## Share of Cd replaced by Zn at which CdCN2 (R-3m) attains the wanted lattice parameter a

Sought is the share of Cd replaced by Zn at which CdCN2 (R-3m) has a lattice parameter a of 3.35 Å, within 0.02 Å. Calculations with r2SCAN in the unnamed plane-wave code are used. Only 0, 33.3, 66.7 and 100 % are supported as settings for new runs.

The first run, at 0 %, gives 3.55 Å. A result above the target was obtained at the very first setting, which lay at one end of the range. Only one direction was therefore left open, and 66.7 % was run next, giving 3.34 Å.

The target of 3.35 Å is thus met within the tolerance, and the search is concluded after two runs. Interpolation between the runs places exactly 3.35 Å at about 63.5 %.